Question: which of 12 single layers has an effective hole mass of 2.04 mₑ, within 0.10 mₑ? Method: optB88-vdW in CP2K 2026.2, one candidate per run.

The band gaps of the candidates come from earlier calculations. They are as follows.

<table>
<tr><th>candidate</th><th>band gap (eV)</th></tr>
<tr><td>Sc2Te2Se</td><td>0.776</td></tr>
<tr><td>Ge5Sn3Se5S3</td><td>1.029</td></tr>
<tr><td>ZrNCl</td><td>1.915</td></tr>
<tr><td>ZrIN</td><td>0.757</td></tr>
<tr><td>Pb8SeS7</td><td>1.739</td></tr>
<tr><td>SnO2</td><td>2.347</td></tr>
<tr><td>PbBi2Te4</td><td>1.086</td></tr>
<tr><td>HfO2</td><td>5.095</td></tr>
<tr><td>Sb2S3</td><td>0.809</td></tr>
<tr><td>GeSb2Te2S2</td><td>0.355</td></tr>
<tr><td>PbCl2</td><td>3.097</td></tr>
<tr><td>HfSe2</td><td>0.728</td></tr>
</table>

The choice is guided by earlier results for single layers. In these, a larger band gap mostly comes with a larger effective hole mass.

The search starts with HfSe2. The result is 0.18 mₑ.

The value falls short. Moving to a larger band gap, the next candidate is PbCl2 (3.097 eV). It gives 1.99 mₑ.

This crystal is the one sought. The search ends.